Our task is to find the biaxial strain in the (110) plane at which AlNi (CsCl type) has a density of 6.27 g/cm³, within 0.01 g/cm³. We shall do this by running MS2 calculations in VASP. Only the following settings are available for the runs: -3, -2, -1 and 0 %.

A first run at 0 % returns 6.09 g/cm³. At the moment the value is too low. It helps to recall that stretching a crystal usually lowers its density. Following this, we choose -2 %, and the result is 6.27 g/cm³. The result is close enough to the target value of 6.27 g/cm³, so no further runs are needed.